The question is at which biaxial strain in the (001) plane the maximum zone-centre phonon frequency without LO shift of ScAl2 (cubic Laves) reaches 423.64 cm⁻¹, within 3.00 cm⁻¹. This can be answered with calculations using r2SCAN in the unnamed code. Only the following settings can be run: 0, +1.5, +3 and +4.5 %.

At 0 % the result is 474.20 cm⁻¹. The first run used a setting at one end of the range, and its value came out too high. That leaves only the settings on one side, so the next run uses +3 %. It gives 439.10 cm⁻¹. Fitting a straight line to the last two runs gives roughly +4.3 %. Taking the nearest available setting, +4.5 %, the result is 423.04 cm⁻¹. That falls within the tolerance around the target, which ends the search.